### Screening crystals that contain sulfur by density

We search 8 crystals that contain sulfur for one with a density of 1.74 g/cm³, within 0.20 g/cm³. One candidate at a time is calculated with SCAN+rVV10 in VASP 6.6.1.

The mean atomic mass is known for all candidates and is given below.

```
candidate,mean atomic mass (u)
HgS (P3_221),116.3
AlAgS2 (P3m1),49.7
CS2 (rutile),25.4
AsS (NiAs type),53.5
Al2S3 (I4_1md),30.0
Bi4Te4SO (P2/m),139.4
ScRhS (half-Heusler),60.0
SnS2 (CdI2 type),60.9
```

Among crystals that contain sulfur, a higher mean atomic mass mostly goes with a higher density, as earlier results show. We use this to choose among the candidates.

1. Starting with AlAgS2, we obtain 4.58 g/cm³.
2. Too high. Following the rule of thumb, we pick CS2, with a lower mean atomic mass of 25.4 u. The result is 1.63 g/cm³.

The result lies within the tolerance around the target, which makes this crystal the answer to the search.